A search among crystals of space group P-6m2 that contain palladium for a chosen elastic constant C44

Among 14 crystals of space group P-6m2 that contain palladium, which one has an elastic constant C44 of 25.9 GPa to within 0.5 GPa? We calculate the elastic constant C44 with EAM in LAMMPS, taking one candidate at a time.

The following table gives the volume per atom for each candidate. All values come from earlier calculations.

```
candidate  volume per atom (Å³)
Co2AgPd                   13.74
PdPt5                     15.13
CoNiPd2                   13.23
FePd9                     14.53
Fe3Pd                     12.69
Co5Pd                     11.88
Fe2Pd                     12.91
FeCo2Pd                   12.30
Ni5Pd                     11.76
Ni3Pd                     12.14
Ag3Pd                     16.49
Ni2Pd                     12.54
CoNi2Pd                   12.15
CoNi4Pd5                  13.25
```

To guide the choice, we rely on earlier results for crystals of space group P-6m2 that contain palladium: in these, a larger volume per atom is mostly found together with a lower elastic constant C44.

For CoNi2Pd, the first candidate, the calculation yields 44.1 GPa. To bring the value down, the next candidate is PdPt5, with a larger volume per atom, namely 15.13 Å³. Its result is 42.4 GPa. This is too high, so the next candidate should have a larger volume per atom. We take Ag3Pd, with a volume per atom of 16.49 Å³, and obtain 26.2 GPa. With this value inside the tolerance, the search is complete after three runs, and this crystal is the one sought.